## Search over biaxial strain in the (001) plane for a target volume per atom of AlIn2Sb2As (F222)

We search for the biaxial strain in the (001) plane that brings the volume per atom of AlIn2Sb2As (F222) to 26.1 Å³ ± 0.1 Å³, using PET-OMat-S in UPET. No settings other than -3, -1.5, 0, +1.5 and +3 % can be run.

The search begins at +1.5 %, with a result of 25.7 Å³.

The current value is too low. It is known that stretching a crystal usually gives it more volume. Accordingly, +3 % comes next and yields 26.1 Å³. That matches the target of 26.1 Å³ within the tolerance, and the search stops here.